Finding the biaxial strain in the (0001) plane at which SnS2 (CdI2 type) reaches a target mean nearest-neighbour distance

We want a mean nearest-neighbour distance of 2.5731 Å for SnS2 (CdI2 type), within 0.0007 Å. The setting to change is the biaxial strain in the (0001) plane. All runs are PBE+D3 calculations in VASP 6.6.1. The choice is limited to -1.5, -1, -0.5 and 0 %. A run at a setting in between is not possible.

We begin with 0 % and obtain 2.5884 Å. So far the result is too high. Because stretching a crystal usually moves its atoms apart, the next setting is -1 %. It gives 2.5785 Å. By a straight line through the last two runs, the target lies near -1.55 %. The nearest setting is -1.5 %. It yields 2.5735 Å. This meets the target. The search is over after three runs.